The question here is at which biaxial strain in the (0001) plane the band gap of GeC (wurtzite) reaches 3.02 eV, within 0.01 eV. We answer it with G0W0@PBE calculations in VASP 6.6.1. The crystal structures used here had been relaxed beforehand with PBEsol. The calculations are restricted to the following settings: -2.25, -1.5, -0.75 and 0 %.

The first run, at 0 %, gives 3.14 eV.

With the first run at the extreme setting and its value too high, there is no room to move outward. The search proceeds with −1.5 % and obtains 3.02 eV.

This lies within the tolerance, which completes the search.